Finding the pressure that gives TiNbO4 (P-4m2) a set lattice parameter c

Task: find the pressure at which TiNbO4 (P-4m2) has a lattice parameter c of 5.1032 Å ± 0.0060 Å, using PET-OMat-S in UPET 0.3.1. Only 0, 2.5, 5 and 7.5 GPa are available as settings for the runs.

At 7.5 GPa, the first result is 5.0652 Å. The value so far is too low. Since pressure usually shortens the lattice parameters, the next setting is 2.5 GPa, which gives 5.1352 Å. A straight line through the last two results points to roughly 4.8 GPa. We take 5 GPa, the nearest setting available, and get 5.0994 Å. The result is close enough to 5.1032 Å, and the search ends here.